# Finding the biaxial strain in the (001) plane that gives LaAl2BiO6 (P4_2/mcm) a set density

Using PET-OMat-S in UPET 0.3.1, we searched for the biaxial strain in the (001) plane giving a density of 7.64 g/cm³ for LaAl2BiO6 (P4_2/mcm), to within 0.01 g/cm³. The search was limited to the settings for which runs were possible, namely -3, -2, -1 and 0 %.

We started at 0 %, which gave 7.47 g/cm³. -1 % came next and gave 7.56 g/cm³. It was chosen because the value had been too low and stretching a crystal usually lowers its density. A straight line through the last two runs reached the target at about -1.9 %. The nearest available setting was -2 %, which gave 7.64 g/cm³. The value was within the tolerance, which ended the search.

The runs described above are summarised below in chronological order.

| strain (%) | density (g/cm³) |
|---|---|
| 0 | 7.47 |
| -1 | 7.56 |
| -2 | 7.64 |